Target: a lattice parameter a of 3.221 Å for BP (R-3m), within 0.001 Å. Variable: share of P replaced by Ge. Method: PET-OMat-S in UPET. For this search, runs are limited to 0, 3.12, 6.25 and 12.5 %.

At 6.25 %, the first calculation yields 3.234 Å.

The result exceeds the target, and one run gives no direction. The second run, at 0 %, yields 3.221 Å.

This meets the target of 3.221 Å within the tolerance, and the search is complete after two runs.